For Si3Ge4Sn3 (Cm), runs with MACE-MPA-0 in MACE were used to locate the share of Si replaced by C that gives a lattice parameter b of 3.85 Å ± 0.06 Å. The search is restricted to the computed settings, namely 0, 33.3, 66.7 and 100 %.

Starting at 33.3 %, the value obtained is 4.03 Å. This is above the target. Since one run does not show which direction to take, a second run is made at 100 %, giving 3.65 Å. On a straight line through the last two results, the target lies at approximately 65 %. At 66.7 %, the closest available setting, the value is 3.75 Å. For this entry no available setting is accepted. The target, 3.85 Å, falls between the results at 33.3 % and 66.7 %, two neighbouring settings, and neither is within the tolerance. The closest value, 3.75 Å, comes from 66.7 %. On a straight line between the two results the target corresponds to about 55 %.

The table below summarises the runs described above, listed in the sequence in which they were made.

```
share replaced (%)  b (Å)
33.3                 4.03
100                  3.65
66.7                 3.75
```